The task is to tune the biaxial strain in its plane for MoTe2 (single layer) until its mean nearest-neighbour distance is 2.7402 Å, give or take 0.0006 Å. Each run is a CHGNet 0.3.0 calculation in the chgnet package. The available settings are -1, -0.5, 0, +0.5 and +1 %. No other values can be run.

First run: 0 %. Result: 2.7361 Å. The current result is too low. We know that stretching a crystal usually moves its atoms apart. So we move to +1 %. The result there is 2.7423 Å. From the last two runs, a linear estimate gives about +0.66 %. The closest setting we can use is +0.5 %. This gives 2.7398 Å. Close enough. The search stops after three runs.